It was to be found which of 16 crystals that contain aluminium reaches a formation energy of −0.1819 eV/atom, within 0.0400 eV/atom. For this, the candidates were calculated one at a time with MS2, using GPAW 26.7.0. For each candidate the mean nearest-neighbour distance was known beforehand from earlier calculations, as shown in the following table.

```
candidate             mean nearest-neighbour distance (Å)
AlGaSbP (P3m1)                                      2.454
TiTaAl2 (Cmmm)                                      2.808
Al2GaAsP2 (Imm2)                                    2.385
AlIr (CsCl type)                                    2.590
V2AlRe (Heusler)                                    2.615
Al3AsP2 (P3m1)                                      2.384
AlSb (zinc blende)                                  2.669
VAlRe2 (F-43m)                                      2.631
AlCuNF (P3m1)                                       1.844
Al4SeC2S (I-4)                                      2.080
AlGeP (P3m1)                                        2.378
Y2ScAlO6 (P-6m2)                                    2.014
Zr3Al3NiCu2 (P-62m)                                 2.566
Al2GaP3 (I-4m2)                                     2.370
TiAl2W (Cmmm)                                       2.741
Al2Au (antifluorite)                                2.605
```

The candidates were chosen with the help of earlier results for crystals that contain aluminium, in which a larger mean nearest-neighbour distance mostly goes together with a higher formation energy. The search was started with VAlRe2, which gave −0.1055 eV/atom. Too high a result was obtained, and the next candidate, Al2Au, was picked for its smaller mean nearest-neighbour distance of 2.605 Å. Its result is −0.4436 eV/atom. Too low a result was obtained, and the next candidate, V2AlRe, was picked for its larger mean nearest-neighbour distance of 2.615 Å. Its result is −0.1854 eV/atom. This agrees with the target of −0.1819 eV/atom within the tolerance, and the search was concluded with this crystal. In total, three runs were made.